Target: a density of 6.224 g/cm³ ± 0.010 g/cm³ for NbVSiN (R3m). Parameter varied: pressure. Method: PET-OMat-S, UPET 0.3.1. The available settings are limited to 0, 1.5, 3, 4.5 and 6 GPa, and each run uses one of these.

Starting at 0 GPa, the calculation yields 6.018 g/cm³. At this stage the result is too low, and pressure raises the density. Setting 3 GPa is therefore run next. It gives 6.122 g/cm³. Drawing a straight line through the two latest results puts the target near 5.9 GPa, so the next run is at 6 GPa. It gives 6.220 g/cm³. This meets the target of 6.224 g/cm³ within the tolerance, and the search stops here.